### Progress on finding a wanted effective electron mass among crystals that contain carbon

We calculate the effective electron mass of 11 crystals that contain carbon one by one with PBEsol in GPAW until one reaches 0.40 mₑ within 0.02 mₑ.

Earlier calculations give the band gap for each candidate, as the table lists.

| candidate | structure | band gap (eV) |
|---|---|---|
| CaCdC2O6 | R-3 | 3.55 |
| GeC7 | Cm | 1.18 |
| Si3CO8 | Cmmm | 2.09 |
| Al4SeCN2 | I-42m | 0.35 |
| Ag2CO3 | P2_1/m | 0.44 |
| YScC3N6 | Cm | 2.01 |
| CuTeCN | P6_3mc | 1.38 |
| GeCN2O | Cc | 4.02 |
| LiGaC | half-Heusler | 0.91 |
| B2CS | R3m | 0.76 |
| CaC2 | P-1 | 1.19 |

Earlier results for crystals that contain carbon show that those with a larger band gap mostly have a larger effective electron mass, and this guides the choice. The search begins with CaCdC2O6. Its effective electron mass is 0.86 mₑ. We are above the target and move to a smaller band gap: CaC2, at 1.19 eV, yields 0.44 mₑ. A linear estimate from the last two results suggests a band gap of roughly 0.97 eV. The closest remaining candidate is LiGaC, with 0.91 eV, whose calculation yielded 0.29 mₑ. By linear estimate from the last two results, the target lies near a band gap of 1.12 eV. The closest remaining candidate, GeC7 at 1.18 eV, gives 0.41 mₑ. This is the crystal in question, and the search ends after four runs.